Finding the biaxial strain in the (100) plane that sets the minimum optical phonon frequency of NiP2 (C2/c)

Goal: find the biaxial strain in the (100) plane that gives NiP2 (C2/c) a minimum optical phonon frequency of 86 cm⁻¹, to within 1 cm⁻¹. Each run is an LDA calculation in CP2K. The available settings are -1.6, -0.8, 0, +0.8 and +1.6 %. No other settings can be run.

At +1.6 %, the first run gives 94 cm⁻¹. The first run used an end setting and gave a value that was too high. Only settings on one side remain. The next is 0 %, which gives 89 cm⁻¹. A linear estimate from the last two runs points to about -0.96 %. We run the nearest setting, -0.8 %, and get 86 cm⁻¹. The value is close enough. The search ends after three runs.